The task was to set the biaxial strain in the (0001) plane so that Ta3AlC2 (P6_3/mmc) had a density of 12.209 g/cm³, within 0.040 g/cm³. Calculations with MACE-MPA-0 in MACE 0.3.16 answered it. The available settings were 0, +1.2, +2.4 and +3.6 %. No others could be used.

We started at 0 %. The result was 12.502 g/cm³.

We had a value that was too high. The physics was clear: stretching a crystal usually lowers its density. So +2.4 % came next. Its result was 12.145 g/cm³.

The target lay between the results at 0 % and +2.4 %. So we tried +1.2 %, between them. It gave 12.325 g/cm³.

The search ended without a match. +1.2 % and +2.4 % sat next to each other, and the target of 12.209 g/cm³ lay between their results. Both missed the tolerance. +2.4 % was closer and gave 12.145 g/cm³. Straight-line interpolation placed the target near +2.0 %.